Which of 13 crystals of space group I-4m2 that contain sulfur has a maximum zone-centre phonon frequency without LO shift of 274.16 cm⁻¹, within 20.00 cm⁻¹? Each candidate is calculated in turn. The calculations use PET-MAD-S 1.6 in UPET. Each candidate already has a calculated volume per atom. The values are as follows.

| candidate | volume per atom (Å³) |
|---|---|
| Zn3Cd2SeS4 | 22.3 |
| Zn4PbS5 | 22.1 |
| In2CuPS2 | 22.6 |
| ZrSeSN2 | 15.9 |
| Cd2PbS3 | 28.4 |
| Ga2CuAsS2 | 20.1 |
| TiSeSN2 | 14.4 |
| ScGaGeS4 | 19.5 |
| In2CuSbS2 | 25.3 |
| GeSb2S4 | 23.2 |
| HfSeSN2 | 15.6 |
| YInMoSiS8 | 24.4 |
| Mg5TeS4 | 24.6 |

The candidates are crystals of space group I-4m2 that contain sulfur. For such crystals of space group I-4m2 that contain sulfur, earlier results link a larger volume per atom with a lower maximum zone-centre phonon frequency without LO shift in most cases. The choice relies on this link.

The opening candidate is ZrSeSN2, with a result of 655.48 cm⁻¹. This lies above the target. The search moves to a larger volume per atom. The candidate is In2CuSbS2 (25.3 Å³), and it gives 286.40 cm⁻¹. It matches the target of 274.16 cm⁻¹. The search stops after two runs.